Which of the films with (11-20) faces reaches the wanted surface energy

We searched 12 films with (11-20) faces for one with a surface energy of 1.43 J/m², to within 0.05 J/m². Candidates were calculated one after the other with PBE in CP2K.

Earlier calculations give the mean nearest-neighbour distance of every candidate. These values are collected in the table below.

```
candidate        crystal structure    film  mean nearest-neighbour distance (Å)
Si4GeC(11-20)                 P3m1   7.3 Å                               2.1183
InAlN2(11-20)                 R-3m   6.1 Å                               1.9775
SnSe2(11-20)                P6_222  10.0 Å                               2.5716
Al2CO(11-20)                   R3m   8.1 Å                               1.8805
TiCuO2(11-20)                 R-3m   5.8 Å                               1.9211
Cd2TeSe(11-20)                P3m1   4.5 Å                               2.6684
ZnSnAsP(11-20)                 R3m   6.2 Å                               2.4767
Ca2N(11-20)                   R-3m   5.4 Å                               2.2662
TaN(11-20)                 WC type   8.8 Å                               2.1522
Al2PN(11-20)                  P3m1   5.2 Å                               1.9726
KLuF4(11-20)                  R-3m   3.9 Å                               2.2055
GaInSbAs(11-20)                R3m   6.5 Å                               2.6186
```

In earlier results for films with (11-20) faces, the mean nearest-neighbour distance and the surface energy mostly move in opposite directions, so that a larger mean nearest-neighbour distance goes with a lower surface energy. We use this to pick candidates. We started with Ca2N(11-20), which gives 0.89 J/m². Since the result is too low, we moved to a smaller mean nearest-neighbour distance and calculated Si4GeC(11-20) (2.1183 Å), obtaining 1.18 J/m². A straight line through the last two results puts the target at a mean nearest-neighbour distance of about 1.9908 Å. Of the candidates left, InAlN2(11-20) comes nearest (1.9775 Å), and it gives 1.46 J/m². The search is complete: this is the crystal being looked for.